**Adjusting the share of Si replaced by Ge to reach a required volume per atom of Si3Sn (P3m1)**

At which share of Si replaced by Ge does the volume per atom of Si3Sn (P3m1) come to 25.654 Å³, within 0.100 Å³? This was determined from PBEsol calculations in GPAW. The available settings are limited to 0, 33.3, 66.7 and 100 %.

A first calculation was made at 0 %, giving 23.283 Å³.

A result that is too low at the edge of the range leaves only one direction open. Accordingly, 33.3 % was chosen next, giving 24.117 Å³.

From a straight line through the two most recent results, the target should be met near 95 %. The run was made at 100 %, the nearest possible setting, giving 25.688 Å³.

That lies within the tolerance, and no further runs were needed.